A crystal with the wanted surface energy among films that contain zinc

Using the unnamed code with PBEsol, I went through 12 films that contain zinc one at a time to find one with a surface energy of 0.62 J/m², within 0.02 J/m². The table lists the mean nearest-neighbour distance of each candidate, known from previous calculations.

```
candidate,crystal structure,film,mean nearest-neighbour distance (Å)
Zn2CdHg3Se3S3(10-10),P31m,12.4 Å,2.407
TiZnO3(0001),R-3,13.8 Å,1.889
TiZnTe4(100),P2/m,5.9 Å,2.669
MgZn4SeS4(11-20),R3m,7.7 Å,2.294
MgZn2Te3(100),Imm2,6.5 Å,2.615
Zn5TeSe2S2(100),Imm2,8.0 Å,2.356
Mg2Zn2HgSe5(100),I-4m2,6.2 Å,2.472
ZnS(11-20),R3m,3.8 Å,2.234
Zn5Te2Se2S(11-20),R3m,6.1 Å,2.416
Zn6As3BrCl2(10-10),P31m,6.2 Å,2.361
Zn5Te2S3(100),C2,17.8 Å,2.351
Zn4SeS3(11-20),P3m1,3.8 Å,2.253
```

Past results on films that contain zinc point one way. A larger mean nearest-neighbour distance usually comes with a lower surface energy, and that helps decide what to try.

1. I started with Zn4SeS3(11-20), which gives a surface energy of 0.37 J/m².
2. That's too low, so next is a crystal with a smaller mean nearest-neighbour distance: TiZnO3(0001), at 1.889 Å. It gives 0.62 J/m².

That matches the target of 0.62 J/m², and the search is done after two runs.